Goal: find the strain along [1-100] under uniaxial stress at which the uniaxial stress of Co4Si3Ge (R3) reaches -6.5 GPa, within 0.6 GPa. Calculations with MACE-MPA-0 in MACE. Only -2, -1, +1 and +2 % are open for calculation.

First run at +2 % gives 5.7 GPa. Current result: too high. Because more stretching needs more tensile stress, +1 % is the setting to try next. The run gives 3.0 GPa. Drawing a line through the last two results gives about -2.5 %. At -2 % the result is -6.6 GPa. The target is met within tolerance after three runs. No further runs.